The question: which of 12 crystals that contain gallium has an electronic permittivity of 9.71, within 0.20? The electronic permittivity is calculated with PBEsol in Quantum ESPRESSO 7.5, for one candidate at a time. Each candidate's band gap is already known from earlier work. Here they are.

```json
[
  {"candidate": "MgGa2O4 (spinel)", "band gap (eV)": 3.30},
  {"candidate": "GaInB2N4 (I-4)", "band gap (eV)": 2.74},
  {"candidate": "Sr2TaGaO6 (Fm-3m)", "band gap (eV)": 3.99},
  {"candidate": "Sc2GaN3 (P-3m1)", "band gap (eV)": 0.72},
  {"candidate": "GaF3 (ReO3 type)", "band gap (eV)": 4.26},
  {"candidate": "ScGa5N6 (P-4m2)", "band gap (eV)": 1.77},
  {"candidate": "YGa2N3 (P3m1)", "band gap (eV)": 1.31},
  {"candidate": "Sr2TaGaO6 (I4/m)", "band gap (eV)": 4.16},
  {"candidate": "Al2Ga3InN6 (P31m)", "band gap (eV)": 2.10},
  {"candidate": "Ga3AlN4 (P-43m)", "band gap (eV)": 2.29},
  {"candidate": "AlGa3P4 (Amm2)", "band gap (eV)": 1.44},
  {"candidate": "Al2GaP3 (P3m1)", "band gap (eV)": 1.43}
]
```

Earlier work on crystals that contain gallium helps here. In those crystals, the electronic permittivity mostly falls as the band gap rises. So we pick candidates accordingly. Start with GaInB2N4. The calculated electronic permittivity is 6.23. The result is below the target. We move to YGa2N3, with a smaller band gap of 1.31 eV. Its result is 7.23. A smaller band gap should bring the value up. So we try Sc2GaN3, at 0.72 eV. The result is 9.71. This crystal meets the target of 9.71. The search is complete.